Among 10 crystals of space group P1, one with a band gap of 2.3 eV ± 0.1 eV is sought. Each candidate is calculated in turn, using WC in SIESTA. Earlier calculations give the following values of formation energy for the candidates.

```
candidate     formation energy (eV/atom)
ZnCd2HgS4                         -0.673
KNaGa2O4                          -1.946
TaNbGeSe                          -0.438
ScInSiGeO7                        -2.492
Li3AlGa2S3O3                      -1.638
MgHgSi2S5O                        -0.896
Ba4Se3S5                          -1.575
Ba4SeS7                           -1.619
Zn4Si2GeSnN8                      -0.645
Li3AlGa2SO5                       -2.047
```

Earlier results for crystals of space group P1 show that those with a higher formation energy mostly have a smaller band gap. This guides the choice of candidates. First candidate: TaNbGeSe. Its band gap is 0.0 eV. Below target. KNaGa2O4, whose formation energy is lower at -1.946 eV/atom, gives 2.9 eV. Linear estimate: target at formation energy ≈ -1.634 eV/atom. The closest remaining candidate, Li3AlGa2S3O3 at -1.638 eV/atom, gives 2.3 eV. This crystal is the one sought. Search complete.